**The strain along the line at right angles to a shortest lattice vector under uniaxial stress at which CdCl2 (single layer) reaches a target minimum direct gap**

For CdCl2 (single layer), we search for the strain along the line at right angles to a shortest lattice vector under uniaxial stress that gives a minimum direct gap of 3.897 eV within 0.004 eV. The calculations use PBEsol in VASP. Only the settings 0, +1, +2 and +3 % are open to calculation.

The search begins at 0 %, where the result is 3.976 eV. A first result above the target at the outermost setting leaves only one direction open. The search therefore turns to +1 % and finds 3.951 eV. Drawing a straight line through the last two results, we expect the target at about +3.2 %. The nearest setting, +3 %, yields 3.896 eV. This is close enough to the target of 3.897 eV, which ends the search after three runs.